Matching a required minimum direct gap within crystals that contain carbon

This entry records a search among 9 crystals that contain carbon for one with a minimum direct gap of 7.289 eV, within 0.200 eV. Candidates are calculated one after another with r2SCAN, using GPAW 26.7.0. The crystal structures were relaxed beforehand with PBEsol.

The mean atomic mass of each candidate is already known and is listed below.

| candidate | structure | mean atomic mass (u) |
|---|---|---|
| CO2 | P3_221 | 15 |
| CaMgC2O6 | R-3 | 18 |
| Si4SnC5 | P3m1 | 29 |
| NbGaC2 | P6_3mc | 47 |
| TaInC2 | P6_3mc | 80 |
| SiSnC2 | P6_3mc | 43 |
| CuCSN | R3m | 30 |
| HfSiC2 | P6_3mc | 58 |
| SiSn3C4 | P-43m | 54 |

The choice is guided by earlier results for crystals that contain carbon: in these, the minimum direct gap is mostly smaller where the mean atomic mass is higher. Starting with TaInC2, the result is 1.929 eV. This is too low, so a crystal with a lower mean atomic mass is tried next: Si4SnC5, whose mean atomic mass is 29 u. It gives 2.916 eV. Too low, so CO2 is chosen next for its lower mean atomic mass of 15 u. Its result is 7.191 eV. With this result the crystal sought has been found, and the search ends.